A search among crystals that contain strontium for a specified elastic constant C33

Which of 12 crystals that contain strontium has an elastic constant C33 of 185.9 GPa, within 9.0 GPa? The elastic constant C33 is calculated for one candidate at a time with MACE-MPA-0 in MACE. Earlier calculations provide the formation energy for every candidate, as given in the following table.

| candidate | structure | formation energy (eV/atom) |
|---|---|---|
| Ba2SrRuS6 | R-3 | -1.12 |
| SrGa2 | P6/mmm | -0.51 |
| Sr3Zr2RuO9 | P4/mmm | -2.86 |
| Sr2SnBiP2 | P4mm | -0.71 |
| SrMnPb2 | I4/mmm | -0.02 |
| Sr2ZrSnO6 | P4/mmm | -2.85 |
| SrMgSO | R3m | -2.08 |
| Sr2GaAgO4 | P4/mmm | -2.11 |
| SrAlSn | P6_3/mmc | -0.45 |
| SrSnO2 | R3m | -2.01 |
| Sr2YRuO6 | R-3 | -2.58 |
| SrInSn | P6_3/mmc | -0.52 |

Previous calculations on crystals that contain strontium show that a lower elastic constant C33 is mostly found together with a higher formation energy. The next candidate is chosen with this in mind. The first result, for SrGa2, is 60.4 GPa. Being too low, the last result points to a lower formation energy. SrSnO2, with -2.01 eV/atom, is calculated next and gives 64.9 GPa. Since the value falls short of the target, the next candidate has a lower formation energy. This is Sr3Zr2RuO9 (-2.86 eV/atom), which yields 306.6 GPa. Drawing a straight line through the last two points gives a formation energy of approximately -2.44 eV/atom. Among the candidates not yet calculated, Sr2YRuO6 (-2.58 eV/atom) is nearest, and it gives 185.5 GPa. This is the crystal that was sought, and the search ends here.